Goal: find the shear strain between [1-100] and [0001] at which SiGe3 (P3m1) has a mean nearest-neighbour distance of 2.4415 Å, within 0.0005 Å. We use PBE calculations in CP2K 2026.2. Values are available at 0, +1.8, +3.6 and +5.4 %. Other settings have no entries.

Run 1 is at 0 %. The result is 2.4508 Å. The first result, from an end setting, was too high. Settings on one side are all that is left. We try +3.6 % next. The result is 2.4448 Å. A linear estimate places the target at about +5.6 %. So the next run is at +5.4 %, which gives 2.4415 Å. That is within the tolerance. In total the search took three runs.